# Biaxial strain in the (0001) plane needed for a given mean nearest-neighbour distance of Tl2SnAs2S6 (P-3)

This search looks for the biaxial strain in the (0001) plane at which Tl2SnAs2S6 (P-3) has a mean nearest-neighbour distance of 2.482 Å, within 0.002 Å. Each run uses r2SCAN in GPAW 26.7.0. Runs are available only at -2.4, -1.2, 0, +1.2 and +2.4 %.

The first setting is −1.2 %. It gives 2.445 Å. So far the result is too low. Because stretching a crystal usually moves its atoms apart, the search moved to +1.2 %. That run gave 2.475 Å. The last change helped, but not enough. The next setting is +2.4 %. There the value is 2.482 Å. The target is met at +2.4 %, with 2.482 Å.